### MgRu6As2P2 (Amm2): finding the biaxial strain in the (001) plane that gives the wanted density

For MgRu6As2P2 (Amm2), which biaxial strain in the (001) plane gives a density of 8.84 g/cm³? A result within 0.01 g/cm³ counts. We find out with PBE in VASP. Pick from -1, 0, +1 and +2 %. Those are the only settings we can run.

The first try is at 0 %, and it gives 8.75 g/cm³. With the value too low, we look to what we know: stretching a crystal usually lowers its density. This points to -1 %, which gives 8.84 g/cm³. The search ends here, after two runs, since this result meets the target within the tolerance.